The question addressed by these r2SCAN calculations in GPAW 26.7.0 is at which thickness of a film with (11-20) faces the minimum direct gap of ZnHgSe2 (R3m) equals 1.44 eV, within a tolerance of 0.04 eV. Runs can be performed at 4.1, 6.2, 8.3 and 10.4 Å, and at no settings in between.

The first run, at 6.2 Å, gives 1.54 eV. The result exceeds the target, and one run is not enough to tell which way to go. At 8.3 Å, the second run yields 1.45 eV. The result lies within the tolerance, and the search is complete after two runs.